This section follows a search among 10 crystals that contain lithium for a band gap of 5.2 eV, within 0.2 eV, in which the candidates are calculated one at a time with PBEsol in ABINIT.

The candidates are listed below together with their mean atomic mass, which is known already.

\begin{tabular}{lrr}
\hline
candidate & structure & mean atomic mass (u) \\
\hline
Li2MoGeO6 & R-3 & 27.85 \\
Li8GeO6 & R-3 & 14.94 \\
LiAlTe2 & I-42d & 72.28 \\
LiCrO2 & R-3m & 22.73 \\
LiSbS2 & P4/mmm & 48.21 \\
Li3PO4 & Pnma & 14.47 \\
LiTaO3 & cubic perovskite & 47.18 \\
LiMgAgSn & F-43m & 64.46 \\
LiTlGe & half-Heusler & 94.65 \\
LiCoTe2 & R-3m & 80.27 \\
\hline
\end{tabular}

Earlier results for crystals that contain lithium show that those with a higher mean atomic mass mostly have a smaller band gap. This guides the choice among the candidates.

For the first candidate, LiMgAgSn, the band gap is found to be 0.0 eV. The value is below the target, and the next candidate is therefore Li3PO4, whose mean atomic mass of 14.47 u is lower. Its result is 5.9 eV. A straight line through the last two results puts the target at a mean atomic mass of about 20.40 u. Of the candidates left, LiCrO2 comes nearest, with 22.73 u, and it gives 0.8 eV. The last two results, read as a straight line, place the target at a mean atomic mass of about 15.60 u. This points to Li8GeO6, the nearest of the remaining candidates at 14.94 u, which gives 4.2 eV. The search ends after four runs without a crystal that meets the requirement. Both the values obtained and the guiding rule indicate that a mean atomic mass between 14.47 u and 14.94 u would be needed, yet no untried candidate has a mean atomic mass in that range. Of the crystals examined, Li3PO4 came nearest, with 5.9 eV.